Target: a density of 3.5 g/cm³ (tolerance 0.1 g/cm³) for KBr (CsCl type), adjusted through the pressure. Method: PBEsol, ABINIT. Within this data set, the setting takes the values 0, 2, 4 and 8 GPa only.

The initial calculation at 0 GPa yields 3.2 g/cm³. The result is too low. The side of the next step is fixed by the fact that pressure raises the density, and the run at 4 GPa gave 3.8 g/cm³. The last two results, connected by a straight line, meet the target at about 2.0 GPa. At 2 GPa, the closest available setting, the result is 3.5 g/cm³. With this result inside the tolerance, the search is complete. It required three runs.